# Searching among crystals of four elements for a target mean nearest-neighbour distance

Using LDA in SIESTA, we calculate the mean nearest-neighbour distance of 11 crystals of four elements one at a time until one comes to 1.9043 Å, within 0.0300 Å.

The mean atomic mass is already known for every candidate and is listed below.

```
candidate           mean atomic mass (u)
HfTaV2Ge2 (P4mm)                  101.10
Hf4TaC2N3 (R-3m)                   96.10
Cd2SiGeO6 (R3)                     42.15
SnPb4TeSe4 (R3m)                  139.10
BSb2AsP2 (Cm)                      65.20
Ba2GaSbO6 (P4/mmm)                 56.21
BaSrTi2O6 (Pmm2)                   41.67
Co4NiCu2Pt (P2/m)                  77.07
YSc2InN4 (I-4m2)                   43.71
PtSnSe2S2 (P2/m)                   89.31
GaBAsN (P-6m2)                     42.37
```

The choice is guided by what earlier results show for crystals of four elements, namely that a higher mean atomic mass mostly comes with a larger mean nearest-neighbour distance.

The first candidate is Hf4TaC2N3, with a mean nearest-neighbour distance of 2.2300 Å.

To bring the value down, we pick BSb2AsP2, whose mean atomic mass of 65.20 u is lower. This yields 2.2371 Å.

Here the rule of thumb fails, since BSb2AsP2 moves the result away from the target. We bear in mind that the mean atomic mass is not all that counts and continue. To bring the value down, we pick Cd2SiGeO6, whose mean atomic mass of 42.15 u is lower. This yields 1.8862 Å.

Since the result lies within the tolerance, this is the crystal sought and no further candidates need checking.